CaGaPt (Pnma): adjusting the strain along [100] under uniaxial stress to match a given transverse strain

Let us find the strain along [100] under uniaxial stress at which CaGaPt (Pnma) reaches a transverse strain of 0.66 %, to within 0.06 %. We try settings one at a time, calculating each with UPET at the PET-OMat-S level. The available settings are limited to -2, -1, +1 and +2 %.

As a starting point we take +2 %, which gives −0.56 %. The value so far is too low. Since a crystal that is stretched in one direction usually shrinks across it, the next setting should be +1 %. It gives −0.28 %. A straight line through the last two runs reaches the target at about −2.4 %. The nearest available setting is −2 %, and it gives 0.63 %. That is close enough to the target of 0.66 %, and we can stop.